This section seeks the share of Ag replaced by Co that brings the lattice parameter a of Ag (fcc) to 4.1378 Å within 0.0300 Å, using a series of PBE calculations in VASP. The set of settings at which calculations were possible is limited to 0, 25, 75 and 100 %.

A first run is made at 75 %, giving 3.6947 Å. As the value is too low and the direction of change is not yet known, a further calculation is performed at 25 %. It gives 4.0402 Å. A straight line through the last two results reaches the target at about 11 %. The nearest available setting is 0 %, which gives 4.1460 Å. This lies within the tolerance around the target of 4.1378 Å, and the search ends after three runs.